# Solution: choosing the share of P replaced by Sb that gives Zn2PN3 (Cmc2_1) its wanted lattice parameter c

Sought is the share of P replaced by Sb that brings the lattice parameter c of Zn2PN3 (Cmc2_1) to 5.059 Å, to within 0.007 Å, as calculated with HSE06 in the unnamed plane-wave code. Results can be obtained for 0, 8.33, 12.5 and 25 %, and for no other settings.

The first run, at 12.5 %, gives 4.986 Å. Since the value is too low and a single run gives no direction, a second run follows at 8.33 %, with 4.965 Å. A straight line through the last two runs reaches the target at about 27.0 %. The nearest available setting is 25 %, which gives 5.057 Å. That result is close enough to the target of 5.059 Å, and the search stops after three runs.